### A target volume per atom among crystals that contain aluminium

Which of 12 crystals that contain aluminium has a volume per atom of 14.17 Å³, within 0.80 Å³? To answer this, PBE calculations are run in VASP on one candidate after another.

The table below lists the candidates together with their mean atomic mass, which is already known.

| candidate | structure | mean atomic mass (u) |
|---|---|---|
| SrAlO4 | P2/m | 29.77 |
| KAlAs3 | P6_3/mmc | 58.17 |
| Al5Ru | P-6m2 | 39.33 |
| Al4O | Cmmm | 24.79 |
| AlSi2 | rutile | 27.72 |
| Al5GaAs6 | P-4m2 | 54.51 |
| Al2Cl3 | R-3c | 32.06 |
| Y3AlN4 | Fmm2 | 43.72 |
| Al2RuCN2 | P4/mmm | 32.51 |
| Al3InAs4 | P-43m | 61.93 |
| Al3InSb4 | P-4m2 | 85.35 |
| Ba3AlN3 | P6_3/m | 68.71 |

For crystals that contain aluminium, it is known from earlier results that the mean atomic mass and the volume per atom mostly rise together: those with a higher mean atomic mass tend to have a larger volume per atom. This served as a guide in choosing.

1. The first candidate is Al2RuCN2, and its volume per atom comes out as 10.00 Å³.
2. This is too low, so a crystal with a higher mean atomic mass is tried next: Y3AlN4, whose mean atomic mass is 43.72 u. It gives 13.84 Å³.

Since this lies within the tolerance, the crystal in question is the one sought, and the search stops after two runs.